We look for the biaxial strain in the (100) plane that gives TaNb2VO10 (Amm2) a density of 4.10 g/cm³, within 0.01 g/cm³, using PET-OMat-S calculations in UPET. For this exercise, the available settings are limited to -1, 0, +1 and +2 %.

A first calculation at 0 % yields 4.02 g/cm³. So far the result is too low, and it is known that stretching a crystal usually lowers its density. The search therefore continues with −1 % and obtains 4.10 g/cm³. That is close enough to 4.10 g/cm³ to lie within the tolerance, so the search stops after two runs.